The task is to find a crystal with a bulk modulus of 48 GPa among 9 crystals of space group P-3m1 that contain arsenic. A result within 2 GPa counts. We run PET-MAD-S 1.6 in UPET 0.3.1, one candidate at a time.

From earlier calculations, we have the following values of formation energy.

| candidate | formation energy (eV/atom) |
|---|---|
| AlIn2AsP2 | -0.1802 |
| BaCd2As2 | -0.8177 |
| As3Se2S | 0.2384 |
| Ba2Ag2BiAs | -0.8601 |
| Ag3Bi2AsSe6 | -0.2308 |
| V3WAs4 | -0.3776 |
| BaSrMg4As4 | -1.1645 |
| Al2AsP | -0.3573 |
| GaIn2AsP2 | -0.0650 |

Among crystals of space group P-3m1 that contain arsenic, a higher formation energy mostly goes with a higher bulk modulus. This guides our choice.

We begin with As3Se2S. Its calculated bulk modulus is 72 GPa.

Too high, so the next pick has a lower formation energy. That is GaIn2AsP2, at -0.0650 eV/atom, and it comes out at 76 GPa.

This is a setback. GaIn2AsP2 took us away from the target, against the rule of thumb. The formation energy alone does not decide the result. We go on. Since the value exceeds the target, the next candidate should have a lower formation energy. This is V3WAs4, at -0.3776 eV/atom, which yields 161 GPa.

The result for V3WAs4 moved away from the target. This goes against the rule of thumb. So the formation energy is not all that counts. We carry on. Since the value exceeds the target, the next candidate should have a lower formation energy. This is BaSrMg4As4, at -1.1645 eV/atom, which yields 47 GPa.

We have found the crystal we were looking for. The search is over.